**Biaxial strain in the (10-10) plane as a control on the density of Ni (hcp)**

The aim is to find the biaxial strain in the (10-10) plane at which Ni (hcp) attains a density of 9.89 g/cm³, to within 0.02 g/cm³. Calculations with LDA in GPAW 26.7.0 provide the answer. Only the settings -3, -2, -1 and 0 % enter the calculations, so the answer must come from among them.

A first run at 0 % returns 9.68 g/cm³. The value so far is too low. Since stretching a crystal usually lowers its density, the search moves to −1 %, which gives 9.79 g/cm³. A linear estimate places the target at about −1.9 %. Taking the nearest available setting, −2 %, we obtain 9.89 g/cm³. With this result inside the tolerance, the search concludes.